This section determines the pressure for which ZnO (wurtzite) attains a lattice parameter c of 5.242 Å, to within 0.007 Å, using PBE+D3 calculations in CP2K. For this question, the available settings are 0, 4, 8 and 12 GPa. Runs at any setting in between cannot be made.

The initial run is made at 0 GPa and gives 5.294 Å. Pressure usually shortens the lattice parameters, as is known from physics. With the current value too high, this fixes the side on which the next setting lies, and 4 GPa was therefore run. Its result was 5.243 Å. The value now agrees with the target of 5.242 Å within the tolerance, and the search is complete after two runs.